Among 9 films with (11-20) faces that contain sulfur, the one with a surface energy of 1.055 J/m², within 0.030 J/m², was sought by calculating one candidate after another with LDA in CP2K 2026.2.

The table below lists the mean nearest-neighbour distance of each candidate, as known from earlier calculations.

| candidate | crystal structure | film | mean nearest-neighbour distance (Å) |
|---|---|---|---|
| GeSnTeS(11-20) | R3m | 6.2 Å | 2.544 |
| CdPbSeS(11-20) | R3m | 8.0 Å | 2.590 |
| SnPbTeS(11-20) | R3m | 8.6 Å | 2.726 |
| Zn3Cd2Se2S3(11-20) | R3m | 3.9 Å | 2.295 |
| AlTlSeS(11-20) | R3m | 5.5 Å | 2.460 |
| Al2CS(11-20) | R3m | 5.2 Å | 1.968 |
| NiS(11-20) | R3m | 9.4 Å | 2.161 |
| Cd2SeS(11-20) | P3m1 | 4.2 Å | 2.470 |
| Hg2TeS(11-20) | R3m | 8.8 Å | 2.548 |

For films with (11-20) faces that contain sulfur, previous results indicate that the surface energy is mostly lower when the mean nearest-neighbour distance is larger, and the search made use of this.

The first candidate is Al2CS(11-20), whose surface energy comes out as 1.603 J/m². Since the result lies above the target, the next candidate has a larger mean nearest-neighbour distance. It is Zn3Cd2Se2S3(11-20), at 2.295 Å, and it gives 0.404 J/m². A linear estimate based on the last two results suggests a mean nearest-neighbour distance of about 2.117 Å. The nearest remaining candidate is NiS(11-20), at 2.161 Å, with a result of 1.054 J/m². The value is close enough to 1.055 J/m² to identify this crystal as the one sought, after three runs.